At which thickness of a film with (100) faces does the surface energy of VReSi4 (C2/m) reach 2.275 J/m², to within 0.005 J/m²? Calculations with PBE in GPAW 26.7.0 are used to find out. The choice of settings is limited to 3.9, 7.7, 11.6 and 15.4 Å, and no further values can be calculated.

At 11.6 Å, the starting point, the result is 2.318 J/m². Too high, then. Since one run alone does not indicate the direction, we make a second at 7.7 Å and obtain 2.275 J/m². The result falls within the tolerance, so no further runs are needed. In all, two runs were made.